Which of 12 films that contain oxygen has a band gap of 3.50 eV, within 0.10 eV? Calculations with PBEsol in GPAW 26.7.0, one candidate at a time, can find out.

Earlier calculations already give the mean nearest-neighbour distance of each candidate, as the table shows.

```
candidate       crystal structure    film  mean nearest-neighbour distance (Å)
ZrO2(010)                  P2_1/c  10.4 Å                                2.027
TiSiO4(100)                  Cmmm   9.4 Å                                1.785
SiGeO4(010)                P2_1/c   8.7 Å                                1.774
HfTaO4(101)                P4/mmm   5.8 Å                                2.105
LaNbSi2O8(100)              I-4m2   6.9 Å                                1.738
TaPO5(100)                 P4/nmm  12.9 Å                                1.632
YVPb2O6(010)                 Amm2   6.2 Å                                1.943
Sr2TiSnO6(100)               I4/m   8.4 Å                                2.038
Al2O3(100)                   C2/m   5.7 Å                                1.796
HfTiO4(001)                  P2_1  10.2 Å                                1.933
AlInCO(11-20)                P3m1   5.1 Å                                1.925
HfGeO4(001)                I4_1/a   7.9 Å                                1.845
```

Guided by earlier results for films that contain oxygen, the search relies on the finding that those with a larger mean nearest-neighbour distance mostly show a smaller band gap.

Starting with Sr2TiSnO6(100), the calculation gives 2.52 eV. Since the value is below the target, HfTiO4(001) follows, its mean nearest-neighbour distance of 1.933 Å being smaller. It returns 2.49 eV. The rule of thumb fails for HfTiO4(001), whose result moves away from the target. Something besides mean nearest-neighbour distance matters, so more candidates follow. To bring the value up, a crystal with a smaller mean nearest-neighbour distance is chosen: HfGeO4(001), at 1.845 Å. It gives 3.56 eV. This is the crystal the search was looking for, found after three runs.